Selecting from crystals of two elements on the basis of volume per atom

Among 9 crystals of two elements, we seek one with a volume per atom of 9.7 Å³ to within 0.7 Å³, calculating the volume per atom with PBEsol in VASP 6.6.1 for one candidate at a time. For each candidate, the mean atomic mass is available in advance and is shown below.

| candidate | mean atomic mass (u) |
|---|---|
| Al2Te3 (Cc) | 87.35 |
| CaAg (Cmcm) | 73.97 |
| MnF2 (P4_2/mnm) | 30.98 |
| SiGe7 (Pmn2_1) | 67.06 |
| CuAg (P3m1) | 85.71 |
| CdTe (P6_3mc) | 120.00 |
| PtMo2 (R32) | 128.99 |
| MgO2 (R-3m) | 18.77 |
| Zr3O (R-3c) | 72.42 |

The choice of candidates is guided by the observation, from earlier results for crystals of two elements, that a higher mean atomic mass tends to coincide with a larger volume per atom.

The search starts with SiGe7, yielding 22.4 Å³. The result is above the target, so MgO2, with a lower mean atomic mass of 18.77 u, is calculated next and gives 10.0 Å³. As this matches the target within the tolerance, the crystal sought has been found and the search terminates.